# Searching films with (11-20) faces for a wanted surface energy

The question was which of these 12 films with (11-20) faces has a surface energy of 0.42 J/m², give or take 0.09 J/m². I ran the candidates one by one with PET-MAD-S 1.6 in UPET 0.3.1. Below is what earlier calculations give for the mean nearest-neighbour distance of each candidate.

```
candidate,crystal structure,film,mean nearest-neighbour distance (Å)
TaCu(11-20),WC type,9.8 Å,2.5467
GaAuTe2(11-20),P3m1,8.8 Å,2.6303
In5As4P(11-20),R3m,4.3 Å,2.5665
NbVN2(11-20),P-6m2,4.3 Å,2.0010
HfTiN2(11-20),P-6m2,7.5 Å,2.0820
Al2CuSiN4(11-20),P-6m2,7.9 Å,1.8105
TiNb2MoN4(11-20),P-6m2,5.8 Å,2.0613
HfSiC2(11-20),P6_3mc,8.3 Å,1.9117
GaAlN2(11-20),P3m1,7.9 Å,1.8551
MgZn2CdS4(11-20),P3m1,9.8 Å,2.3375
Ca2NCl(11-20),R-3m,5.4 Å,2.4198
Al3Ga2As5(11-20),R3m,4.1 Å,2.3939
```

Earlier results for films with (11-20) faces show that those with a larger mean nearest-neighbour distance mostly have a lower surface energy. I used that to pick the next candidate.

The first candidate was GaAuTe2(11-20). Its surface energy came out at 0.10 J/m². The result was below the target. So I went to a smaller mean nearest-neighbour distance and chose TaCu(11-20) (2.5467 Å). That gave 1.88 J/m². A straight line through the last two results puts the target at a mean nearest-neighbour distance of about 2.6153 Å. Of those left, In5As4P(11-20) comes nearest, at 2.5665 Å. It gave 0.51 J/m². This one fits, so I stopped here.